Target formation energy among crystals that contain tantalum

Candidates are taken from 15 crystals that contain tantalum and calculated one by one with the unnamed code at the r2SCAN+rVV10 level, until one has a formation energy within 0.1000 eV/atom of -0.7022 eV/atom.

Each candidate is listed with its known mean atomic mass.

```
candidate               mean atomic mass (u)
TaCrO4 (I4_1md)                        49.49
TaNiGe (P6_3mc)                       104.09
TaNbAl2Pb4O12 (I4/mmm)                 67.43
TaPtSe2S2 (C2/m)                       99.68
Li2TaNbO6 (C2/c)                       38.37
TaAlO4 (Pc)                            45.32
TiTa2SnO8 (I-42m)                      54.71
TaNbAg2O6 (R-3)                        58.56
Ta6AlNi (Pm-3)                        146.42
TaS2 (P6_3/mmc)                        81.69
TaAlPb2O6 (Fm-3m)                      71.83
Ba2TaAsO6 (Fm-3m)                      62.65
Mg2TaAlO6 (Fm-3m)                      35.25
TaInPb2O6 (P4/mmm)                     80.62
Ta2BP (R-3m)                          100.92
```

In earlier results for crystals that contain tantalum, mean atomic mass and formation energy mostly rise together: a higher mean atomic mass means a higher formation energy. This informs which candidate is tried. For TaCrO4, the first candidate, the calculation gives -2.8800 eV/atom. Too low. Next candidate with a higher mean atomic mass: TaNiGe (104.09 u), result -0.3722 eV/atom. Linear estimate from the last two results: mean atomic mass ≈ 96.91 u. Nearest remaining candidate: TaPtSe2S2 (99.68 u), result -0.6468 eV/atom. This is the crystal being searched for, and the search ends.